Calculations with PBE, run in VASP, are used here to find which of 10 crystals that contain tantalum has a density of states near the Fermi level of 0.412 states/eV per atom, within a tolerance of 0.020 states/eV per atom, testing one candidate at a time.

The starting point is the mean nearest-neighbour distance of each candidate, which earlier calculations have already supplied:

```
candidate  structure  mean nearest-neighbour distance (Å)
ZrTiTaN3        P3m1                                 2.19
Ta3NbIr4      I4/mmm                                 2.81
TaZnN2         P-6m2                                 2.20
TaMoB2          R-3m                                 2.25
Ta4C5           I4/m                                 2.16
Sr2TaSnO6       C2/m                                 2.13
Ta3NbC2N2       P3m1                                 2.05
Ta3VSi4         Pmm2                                 2.60
Ta4CBr          P4mm                                 2.51
Ta2CoMo      Heusler                                 2.73
```

For crystals that contain tantalum, earlier results suggest a useful rule: where the mean nearest-neighbour distance is larger, the density of states near the Fermi level is mostly higher too. This helps decide which candidate to try.

The calculation for TaZnN2, the first candidate, gives 0.455 states/eV per atom. To bring the value down toward the target, we take Sr2TaSnO6, with a smaller mean nearest-neighbour distance of 2.13 Å. Its result is 0.219 states/eV per atom. A linear estimate from the two latest results suggests a mean nearest-neighbour distance of roughly 2.19 Å. Among those not yet tried, ZrTiTaN3 is nearest, with 2.19 Å. Its result is 0.422 states/eV per atom. With this, the target of 0.412 states/eV per atom is met within the tolerance, and the search among the crystals is over.